We search among 9 crystals that contain lead for one with a band gap of 2.21 eV within 0.10 eV, computing one candidate after the other with r2SCAN in the unnamed plane-wave code.

Earlier calculations supply the volume per atom for all candidates. We list them in the table below.

| candidate | structure | volume per atom (Å³) |
|---|---|---|
| ZrTi2Pb3O9 | Pmm2 | 13.61 |
| ZrSnPb2O6 | P4/mmm | 13.98 |
| MgZn2PbTe4 | P-4m2 | 34.05 |
| CaTi2PbO6 | I-42m | 11.71 |
| GePb2C | Pmn2_1 | 24.68 |
| CdPbTeSe | P3m1 | 37.74 |
| HgPbTe2 | P-4m2 | 41.58 |
| HfTiPb2N4 | Pmc2_1 | 16.99 |
| HgPb2TeSe2 | Immm | 29.15 |

Among crystals that contain lead, a larger volume per atom mostly goes with a smaller band gap, according to earlier results. This guides our choice of candidates. The search begins with HgPb2TeSe2 and obtains 0.00 eV. We need a smaller volume per atom and take CaTi2PbO6, with 11.71 Å³. It returns 2.18 eV. With this the target 2.21 eV is reached, and this crystal is our answer. The search uses two runs.